The task here is to find the biaxial strain in the (0001) plane at which the mean nearest-neighbour distance of MgZnCdS3 (P3m1) comes to 2.4098 Å, within 0.0010 Å. We answer it by calculation with PET-OMat-S+D3(BJ) in UPET. Calculations are available only at the following settings: -1.2, 0, +1.2 and +2.4 %.

We begin at 0 % and obtain 2.4003 Å.

It helps here to recall that stretching a crystal usually moves its atoms apart. The value obtained so far is too low, so the next run uses +1.2 %, on the side this indicates, and yields 2.4095 Å. With this result inside the tolerance, the search is complete. It took two runs.